The target is a Fermi velocity of 5.146 ×10⁵ m/s for NbN (NiAs type), with a tolerance of 0.020 ×10⁵ m/s. Runs with PBEsol in GPAW are made at different values of the pressure until it is met. The accessible settings are limited to 0, 5, 10, 15 and 20 GPa.

Starting at 0 GPa, the calculation returns 4.761 ×10⁵ m/s.

The first run used an extreme setting, and its value was too low. Only settings on one side therefore remain. The next run uses 10 GPa. It gives 4.964 ×10⁵ m/s.

Fitting a straight line through the last two runs suggests about 19.0 GPa. At 20 GPa, the nearest available setting, the value is 5.153 ×10⁵ m/s.

This result is within the tolerance. No further run is needed.